**Searching crystals of four elements for a target formation energy**

We want to find, among 15 crystals of four elements, one with a formation energy of -1.767 eV/atom give or take 0.100 eV/atom. Each candidate is calculated in turn using VASP with PBE. Earlier calculations give the mean nearest-neighbour distance of all candidates, collected in the following table.

```
candidate,structure,mean nearest-neighbour distance (Å)
FeNiPdPt,Cmmm,2.602
Ba3Hf2TaO9,P4/mmm,2.253
TiAl2Ru2W,Imm2,2.620
Zr3TiAl3Ga,Pm,2.896
Na3TaH6O7,R3,1.474
Hf2TaNbV8,R3m,2.671
NaLaAl2Ge2,Pmm2,2.736
ScInCdO4,R3m,2.137
Ti4TaAlGa4,C2/m,2.796
ScNbGe2O6,Amm2,1.928
Cs2TaNbO6,Pmm2,2.130
MgMnTeO,Pm,2.301
Ba2ZnHgO4,P4/mmm,2.196
AlIn2SbAs2,P3m1,2.618
BaCaRu2O6,I-42m,2.128
```

For crystals of four elements, earlier calculations suggest that mean nearest-neighbour distance and formation energy tend to rise together. The choice of the next candidate follows this trend.

First up is Hf2TaNbV8. The calculation gives a formation energy of -0.022 eV/atom. That is too high, so we move to a crystal with a smaller mean nearest-neighbour distance: ScNbGe2O6, at 1.928 Å. It gives -2.242 eV/atom. Going by a straight line through the last two points, the target should sit at a mean nearest-neighbour distance of about 2.087 Å. The best match still available is BaCaRu2O6, with 2.128 Å. Its result is -1.747 eV/atom. The result lies within the tolerance, which makes this crystal the answer.